**Which of the films that contain phosphorus has the wanted electron affinity**

The target is an electron affinity of 4.83 eV, within 0.05 eV, and the candidates are 16 films that contain phosphorus. Calculations with r2SCAN in VASP are run for one of them at a time. For the structures themselves we relied on a previous relaxation with PBE.

The following table lists the band gap for each candidate, taken from earlier calculations.

```
candidate           crystal structure                   film  band gap (eV)
In5AsP4(100)                    I-4m2                  4.2 Å           2.01
Ga3In2P5(010)                      Cm                  8.0 Å           1.59
TaNbAsP(010)                     Imm2                  3.4 Å           0.18
B2PN(11-20)                      P3m1                  8.7 Å           1.12
AlInAsP(11-20)                    R3m                 10.3 Å           1.20
In5As3P2(11-20)                   R3m                  8.6 Å           1.25
AlB2P3(11-20)                    P3m1                  6.8 Å           0.96
In5As4P(100)                    I-4m2                  8.7 Å           1.13
AuPS4(100)                        I-4                  6.6 Å           1.26
AlIn4As4P(11-20)                  R3m                  4.3 Å           2.00
GaIn4As3P2(100)                  Imm2                  6.4 Å           0.68
AlInP2(11-20)                       –  8 Å, P at the surface           1.80
Al2GaB3P3N3(10-10)               P31m                  9.6 Å           1.89
Ga5As3P2(11-20)                   R3m                  6.0 Å           0.63
Ga5Sb2As2P(100)                  Imm2                  8.3 Å           1.20
AlP(110)                  zinc blende                  9.7 Å           1.36
```

Among films that contain phosphorus, a larger band gap has mostly gone with a smaller electron affinity in earlier results. We use this to decide which candidate to try.

The first candidate is Ga5As3P2(11-20), and its electron affinity comes out as 4.77 eV.

The value falls short, so we go to TaNbAsP(010), whose band gap of 0.18 eV is smaller. We obtain 4.81 eV.

This is the crystal we were looking for, and the search ends here.